Searching among crystals of four elements for a wanted maximum zone-centre phonon frequency without LO shift

There are 13 crystals of four elements to choose from. The target is a maximum zone-centre phonon frequency without LO shift of 581.1 cm⁻¹, with a tolerance of 20.0 cm⁻¹. The candidates are calculated one after another with PBEsol in the unnamed code.

For all candidates, the mean atomic mass is already available. The following table lists it.

| candidate | mean atomic mass (u) |
|---|---|
| Cs2BiSbO4 (C2) | 83 |
| TiMo3CN3 (P3m1) | 49 |
| BaCaTi2O6 (Pmm2) | 37 |
| TiTaMo2Si4 (Pmm2) | 67 |
| Ba2ZrTiSe6 (Fm-3m) | 89 |
| K2BiSbO4 (C2) | 59 |
| K2TaNbO6 (P4/mmm) | 45 |
| La2ScAlO6 (C2/m) | 45 |
| BaSrTi2O6 (Pmm2) | 42 |
| TiAlCoRu (F-43m) | 59 |
| AlGaInSb3 (Cm) | 96 |
| BaZrAl2O6 (R32) | 38 |
| Si3Ge2SnN8 (Cc) | 33 |

We use a trend to guide the search. For crystals of four elements, earlier results link a higher mean atomic mass to a lower maximum zone-centre phonon frequency without LO shift in most cases. The first candidate is BaSrTi2O6. Its maximum zone-centre phonon frequency without LO shift comes out as 768.2 cm⁻¹. This is too high. The next choice is K2BiSbO4, which has a higher mean atomic mass of 59 u. Its result is 579.0 cm⁻¹. This crystal meets the target. No further candidates need to be checked.